**Searching crystals that contain magnesium for a given band gap**

Which of 11 crystals that contain magnesium has a band gap of 0.94 eV, within 0.10 eV? The band gap is calculated for one candidate at a time, with LDA in Quantum ESPRESSO.

The mean nearest-neighbour distance of each candidate is known from earlier calculations and is listed below.

| candidate | structure | mean nearest-neighbour distance (Å) |
|---|---|---|
| Ba3MgO4 | Pm-3m | 2.6429 |
| MgZnCdS3 | C222_1 | 2.3747 |
| MgS | NiAs type | 2.5706 |
| MgZnO2 | P-4m2 | 1.9470 |
| NaMgSb | P4/nmm | 2.9294 |
| MgSe | zinc blende | 2.5426 |
| La2MgGeO6 | R-3 | 1.9997 |
| BaMg2Sb2 | P-3m1 | 2.9716 |
| Mg2TiSiO6 | R3 | 1.8410 |
| MgZnSe2 | Pmc2_1 | 2.4425 |
| SrMg3O4 | Pm-3m | 2.2562 |

Earlier results indicate that, for crystals that contain magnesium, the band gap is mostly smaller where the mean nearest-neighbour distance is larger. The choice of candidates follows this pattern.

For MgSe, the first candidate, the calculated band gap is 2.54 eV.

The result lies above the target. The next candidate therefore has a larger mean nearest-neighbour distance: NaMgSb, at 2.9294 Å, which gives 0.97 eV.

This crystal meets the target within the tolerance, which ends the search after two runs.